For SiGe2 (I4_1/amd), the biaxial strain in the (001) plane giving a mean nearest-neighbour distance of 2.4187 Å within 0.0010 Å is located with PET-OMAD-S calculations in UPET 0.3.1. Computations were restricted to 0, +1, +2 and +3 %.

At 0 %, the first run yields 2.4015 Å. The result is too low. It is known that stretching a crystal usually moves its atoms apart, which points to +2 %. The run at +2 % gives 2.4192 Å. This is within tolerance of the target, and the search ends. Interpolation between the runs places exactly 2.4187 Å at about +1.94 %.